# Screening of films with (11-20) faces for a target electron affinity

Among 9 films with (11-20) faces, one with an electron affinity of 1.90 eV, within 0.06 eV, is sought. The electron affinity is calculated for one candidate at a time at the r2SCAN+D4 level with the unnamed code. The crystal structures had been relaxed beforehand with PBEsol.

The following table lists the candidates together with their band gap, taken from earlier calculations.

```
candidate	crystal structure	film	band gap (eV)
InF3(11-20)	R-3c	8.1 Å	3.879
GaIn3N4(11-20)	R3m	8.6 Å	0.685
Al2O3(11-20)	R-3	4.8 Å	4.215
Al2GaAs3(11-20)	P3m1	8.0 Å	1.372
ZnHgSeS(11-20)	P3m1	4.0 Å	2.337
In2AsP(11-20)	R3m	8.5 Å	1.416
GaInSb2(11-20)	R3m	4.5 Å	1.267
Na3I2Br(11-20)	P-6m2	6.5 Å	4.228
Zn2Hg3Te4Se(11-20)	R3m	6.6 Å	1.427
```

The choice of candidates is guided by earlier results for films with (11-20) faces, in which those with a larger band gap mostly show a smaller electron affinity.

Calculation of the first candidate, ZnHgSeS(11-20), gives 3.72 eV. Since this result is too high, a crystal with a larger band gap is selected next: Na3I2Br(11-20), with 4.228 eV, which gives 1.94 eV. This crystal is therefore the one sought, and the search was ended after two runs.